Which biaxial strain in the (001) plane gives In3Ru (P4_2/mnm) the volume per atom we want

I search for the biaxial strain in the (001) plane that gives In3Ru (P4_2/mnm) a volume per atom of 23.036 Å³, within 0.030 Å³. The runs use r2SCAN in VASP. Keep in mind that the setup allows 0, +1.2, +2.4 and +3.6 % and nothing else.

My first run is at 0 %. It gives 22.570 Å³.

So far the value comes out too low. I choose +2.4 % next because stretching a crystal usually gives it more volume, and it gives 23.018 Å³.

This lies within the tolerance, so I stop the search.